**Which of the lanthanum-doped crystals that contain oxygen has the wanted change in volume per atom**

Which of 13 lanthanum-doped crystals that contain oxygen has a change in volume per atom of 0.829 %, within 0.200 %? The change in volume per atom is calculated for one candidate at a time. The calculations use PET-OMat-S in UPET.

Earlier calculations give the distance to the site's neighbours of each candidate. The table lists them.

```
candidate,crystal structure,defect,mean distance to neighbours (Å)
CaHf2PbO6,Imm2,"La-doped, cell of 40 atoms",2.49
Ba2ZrSnO6,P4/mmm,"La-doped, cell of 40 atoms",2.29
Sr2TiReO6,Fm-3m,"La-doped, cell of 40 atoms",2.77
BaBiO3,C2/m,"La-doped, cell of 30 atoms",2.46
Sc2AlGaO6,R3,"La-doped, cell of 40 atoms",2.42
Ba2TiNbO6,P4/mmm,"La-doped, cell of 30 atoms",2.85
ScNbO4,P2/c,"La-doped, cell of 24 atoms",2.39
Ba2Nb5O9,P4/mmm,"La-doped, cell of 32 atoms",2.91
Ba2SiO4,Pnma,"La-doped, cell of 28 atoms",2.36
Y2TaNbO8,C2,"La-doped, cell of 24 atoms",2.48
Ba3SrNb2O9,P-3m1,"La-doped, cell of 30 atoms",2.88
LuVO4,I4_1/a,"La-doped, cell of 24 atoms",2.47
Sc2O3,C2/m,"La-doped, cell of 30 atoms",2.39
```

For lanthanum-doped crystals that contain oxygen, earlier results link two properties. When the distance to the site's neighbours is larger, the change in volume per atom is mostly smaller. The search follows this trend.

The first calculation is for La-doped Y2TaNbO8. It gives a change in volume per atom of 3.018 %. The value is too high. The next crystal, La-doped Sr2TiReO6, has a larger distance to the site's neighbours: 2.77 Å. It gives 0.234 %. That is too low. So the next crystal should have a smaller distance to the site's neighbours. The choice is La-doped CaHf2PbO6, with a distance to the site's neighbours of 2.49 Å. It gives 0.839 %. This is the crystal we were looking for.